## Setting the pressure to get the target lattice parameter c for ScVSbP (P6_3mc)

The question was what pressure brings the lattice parameter c of ScVSbP (P6_3mc) to 12.9075 Å, give or take 0.0300 Å. I searched for the answer with PBE in GPAW. Any run I do has to be at one of 0, 5, 10, 15 and 20 GPa, as no other settings are possible.

The first calculation was at 0 GPa. It came out at 13.0618 Å. The value so far was too high. Since pressure usually shortens the lattice parameters, I knew which side to go to, and the next run at 10 GPa gave 12.7654 Å. A linear estimate from the two latest runs gives about 5.2 GPa. The nearest available setting is 5 GPa, and there the result was 12.8975 Å. That falls within the tolerance, so I did not need further runs. It took three runs in all.